The question is which of 10 films with (0001) faces has an ionisation energy of 5.42 eV, within 0.08 eV. I calculate the ionisation energy for one candidate at a time with PBE in GPAW. From earlier calculations I already have the band gap for every candidate:

| candidate | crystal structure | film | band gap (eV) |
|---|---|---|---|
| Cu3AgO2(0001) | R-3m | 9.2 Å | 0.9 |
| Ge(0001) | P6_3/mmc | 13.4 Å, H-capped | 0.0 |
| TiC(0001) | P6_3/mmc | 8.6 Å | 0.4 |
| Si3N4(0001) | – | 7 Å, N at the surface | 1.9 |
| Ge3N4(0001) | – | 8 Å, N at the surface | 0.7 |
| ZnSnO3(0001) | R-3 | 19.1 Å | 1.6 |
| MgO(0001) | P6_3/mmc | 10.6 Å | 3.3 |
| Rh4Ir2S9(0001) | – | 8 Å, Ir at the surface | 0.1 |
| ScIn3O6(0001) | – | 10 Å, Sc at the surface | 1.9 |
| Y2O3(0001) | P-3m1 | 17.7 Å | 4.2 |

I guide the choice by a trend seen in earlier results for films with (0001) faces: those with a larger band gap mostly have a higher ionisation energy.

Run 1: Y2O3(0001), with an ionisation energy of 6.30 eV. With the result above the target, I go to a smaller band gap and calculate Si3N4(0001) (1.9 eV). It gives 5.76 eV. Drawing a straight line through the last two results gives a band gap of about 0.5 eV for the target. Of those left, TiC(0001) is closest, at 0.4 eV. The result is 4.46 eV. From a straight line through the previous two points, I expect the target at a band gap of roughly 1.5 eV. I calculate ZnSnO3(0001) (1.6 eV), the nearest one left, and obtain 6.88 eV. A straight line through the last two results puts the target at a band gap of about 0.9 eV. Among the remaining candidates, Cu3AgO2(0001) comes nearest (0.9 eV). It gives 5.38 eV. At 5.38 eV, Cu3AgO2(0001) meets the target of 5.42 eV. I needed five runs.